**KTaO3 (cubic perovskite): choice of pressure for a target band gap**

The target is a band gap of 3.92 eV for KTaO3 (cubic perovskite), with a tolerance of 0.01 eV. The setting varied is pressure. Each run is an HSE06@PBE calculation in GPAW. Structures were relaxed beforehand with PBEsol. No setting other than 0, 5, 10, 15 and 20 GPa is open for a run.

Starting at 10 GPa gives a value of 4.01 eV. This is too high. One run does not show which way to go, so a second run is made at 5 GPa. It gives 3.97 eV. The last two points, joined by a straight line, meet the target at about -1.3 GPa. The closest setting on offer is 0 GPa. There the value is 3.91 eV. This lies close enough to the target of 3.92 eV. The search stops after three runs.

The table below lists every run in chronological order.

| pressure (GPa) | band gap (eV) |
|---|---|
| 10 | 4.01 |
| 5 | 3.97 |
| 0 | 3.91 |